Which of 13 crystals of space group P4/nmm has a formation energy of -0.7436 eV/atom, to within 0.0900 eV/atom? To answer this, the formation energy is calculated candidate by candidate with RPA@r2SCAN, using VASP. All calculations start from crystal structures that had been relaxed beforehand with r2SCAN. For every candidate the mean atomic mass is known in advance, and it is given in the table below.

```
candidate  mean atomic mass (u)
In2AsP                    83.88
NaMgP                     26.09
CaFeAsF                   47.46
TaPd                     143.69
HgHF                      73.53
Cu2Ge                     66.57
MgHF                      14.77
CaCdO2                    46.12
TiAu                     122.42
MgCdO2                    42.18
NaZnP                     39.78
CaHF                      20.03
TaWSi4                    79.52
```

For crystals of space group P4/nmm, earlier results indicate that a higher mean atomic mass mostly comes with a higher formation energy, so the next candidate is picked accordingly.

The search starts with TaPd, whose formation energy is calculated to be -0.3930 eV/atom. Since the result lies above the target, we turn to a crystal with a lower mean atomic mass, namely TiAu at 122.42 u. It gives -0.4440 eV/atom. This is too high, so the next candidate should have a lower mean atomic mass. We choose TaWSi4, whose mean atomic mass is 79.52 u, and obtain -0.3166 eV/atom. The calculation for TaWSi4 does not follow the rule of thumb and leaves the value further from the target. The mean atomic mass is therefore not the sole factor, and the search continues. To bring the value down toward the target, a crystal with a lower mean atomic mass is chosen next: Cu2Ge, at 66.57 u, which gives 0.0741 eV/atom. For Cu2Ge the result departs from the target instead of approaching it, so the mean atomic mass cannot be all that matters. The search goes on from here. To bring the value down toward the target, a crystal with a lower mean atomic mass is chosen next: NaMgP, at 26.09 u, which gives -0.7961 eV/atom. That agrees with the target of -0.7436 eV/atom closely enough, so this is the crystal in question, and the search stops.